The aim is to find the strain along [001] under uniaxial stress at which NbWAs2P2 (Cm) has a uniaxial stress of −7.1 GPa, to within 0.7 GPa. Calculations use PET-OMat-S in UPET 0.3.1. The available settings are -3, -1.5, +1.5 and +3 %. No other settings can be run.

The search begins at +1.5 %, which gives 3.1 GPa. So far the value is too high. We know that more stretching needs more tensile stress. The search therefore moves to −1.5 % and obtains −3.6 GPa. From a straight line through the last two points, the target lies at about −3.1 %. The run at −3 % gives −7.3 GPa. That is close enough to −7.1 GPa. No further runs are needed.